Finding the share of As replaced by Sb that gives ZnAlAsSe (R3m) a target volume per atom

At which share of As replaced by Sb does the volume per atom of ZnAlAsSe (R3m) come to 25.69 Å³, within 0.20 Å³? To answer this, vdW-DF3-opt2 calculations are run in Quantum ESPRESSO 7.5 at several settings. Runs are available only at the following settings: 0, 33.3, 66.7 and 100 %.

At 100 %, the first calculation gives 26.29 Å³.

Because the first run was made at an extreme setting and came out too high, every remaining choice lies on one side of it. The workflow therefore moves to 66.7 %, and this run returns 25.14 Å³.

At this point the search stops with no match. The results for 66.7 % and 100 % enclose the target of 25.69 Å³, but both lie outside the tolerance, and no setting exists between them. The closest result belongs to 66.7 %, which gives 25.14 Å³. A straight line through the two results meets the target at about 83 %.